## Finding a wanted shear modulus among crystals of space group C2

Using SevenNet-0 in SevenNet 0.13.0, the shear modulus is calculated for candidates from a set of 10 crystals of space group C2, one after another, until one reaches 37.73 GPa within 2.00 GPa.

From earlier calculations, the volume per atom is known for every candidate. The values are shown below.

| candidate | volume per atom (Å³) |
|---|---|
| LaLuTa2O8 | 13.04 |
| Mg10GeBi | 22.90 |
| TiNbSi3Ge | 15.01 |
| ZnCd6Hg3Te8Se2 | 34.49 |
| HfTaSi2Ge2 | 16.24 |
| Al2GaAg3Se6 | 25.52 |
| HfCoNiSi2 | 13.52 |
| Co4RuMo3 | 13.11 |
| AlGa2P3O12 | 13.69 |
| YScTaNbO8 | 12.03 |

The choice is guided by earlier results for crystals of space group C2, in which a larger volume per atom was mostly accompanied by a lower shear modulus. The calculation for LaLuTa2O8, the first candidate, gives 56.61 GPa. Because the last result is too high, the search moves to a crystal with a larger volume per atom, namely Mg10GeBi (22.90 Å³). The result is 7.00 GPa. A straight line fitted to the previous two results reaches the target at a volume per atom of about 16.79 Å³. Of those not yet calculated, HfTaSi2Ge2 (16.24 Å³) comes nearest and yields 53.66 GPa. The search ended without a match. Judging from the results so far and the rule that guided the search, the sought crystal should have a volume per atom between 16.24 Å³ and 22.90 Å³, but none of the untried candidates falls in that range. The closest result, 53.66 GPa, belonged to HfTaSi2Ge2.